Finding the biaxial strain in the (010) plane that gives MgGeO3 (Cmcm) a chosen in-plane stress

We want to find the biaxial strain in the (010) plane at which MgGeO3 (Cmcm) has an in-plane stress of 4.60 GPa, with a tolerance of 1.00 GPa. To do this, we run r2SCAN calculations in the unnamed code at several settings. Runs were not possible at arbitrary settings. We could use -2, -1, +1 and +2 % and no others.

A first run at -2 % returns -10.80 GPa.

The result so far is too low. Since more stretching needs more tensile stress, the next setting should lie on the side that corrects this, so we ran +1 %, which gave 4.71 GPa.

The value is within the tolerance, which completes the search after two runs.

For exactly 4.60 GPa, interpolation between the runs points to roughly +0.98 %.